Using VASP with rMS-RPBEl, we calculate the volume per atom of one candidate at a time until one of the 9 crystals of three elements comes within 0.50 Å³ of 11.82 Å³. We do know one thing in advance: the mean atomic mass of each candidate, listed below.

| candidate | structure | mean atomic mass (u) |
|---|---|---|
| AgInTe2 | I-42d | 119.5 |
| TiAlPt2 | P4/mmm | 116.3 |
| MgCdS2 | P3m1 | 50.2 |
| Sc2HfN3 | P-3m1 | 51.7 |
| Ti3Co4Pt | R-3m | 71.8 |
| Sc2TiN3 | P-3m1 | 30.0 |
| Cu3AsS4 | P-43m | 49.2 |
| BaSbO3 | R-3 | 61.4 |
| Sc2ZrN3 | P-3m1 | 37.2 |

For crystals of three elements, earlier results give a useful rule: the mean atomic mass and the volume per atom mostly rise together, so a higher mean atomic mass points to a larger volume per atom. We let this guide the search. We begin with MgCdS2, which gives 24.79 Å³. To bring the result down, we pick a crystal with a lower mean atomic mass, namely Sc2TiN3 at 30.0 u. The calculation gives 10.87 Å³. A straight line through the last two results puts the target at a mean atomic mass of about 31.4 u. Of the candidates left, Sc2ZrN3 comes nearest, with 37.2 u, and it gives 11.80 Å³. This result agrees with 11.82 Å³ within the tolerance, and the search ends with this crystal after three runs.